# A search by longitudinal speed of sound among crystals of three elements

The task: among 10 crystals of three elements, find a crystal with a longitudinal speed of sound of 4.771 km/s, within 0.100 km/s. The unnamed code with r2SCAN calculates one candidate after another. The table below lists the volume per atom of every candidate, taken from earlier calculations.

| candidate | volume per atom (Å³) |
|---|---|
| Al2InN3 (Cmc2_1) | 11.9 |
| Al2SiO5 (Cmcm) | 9.2 |
| TiAlIr (I4mm) | 14.9 |
| HfVN2 (Pmmn) | 10.1 |
| V6CoRh (Pm-3) | 12.9 |
| TiAl6W (P4/mmm) | 15.1 |
| TaVN2 (Imm2) | 9.7 |
| Cd5PbS6 (C2/m) | 21.3 |
| NiPdSn2 (P-3m1) | 18.5 |
| Li4Mg3Bi (Im-3m) | 20.3 |

Among crystals of three elements, a larger volume per atom mostly goes with a lower longitudinal speed of sound, as earlier results show. The search uses this to choose its candidates. For Li4Mg3Bi, the first candidate, the calculated longitudinal speed of sound is 4.244 km/s. This is too low, so the next candidate has a smaller volume per atom: NiPdSn2, with 18.5 Å³. It gives 4.455 km/s. The last two points, on a straight line, place the target near a volume per atom of 15.8 Å³. We choose TiAl6W, whose volume per atom of 15.1 Å³ comes closest, and obtain 7.185 km/s. The results collected so far and the rule behind the search point to a volume per atom between 15.1 Å³ and 18.5 Å³. The untried candidates do not reach into this window, so the search closes without a find. Of the crystals computed, NiPdSn2 comes closest, with 4.455 km/s.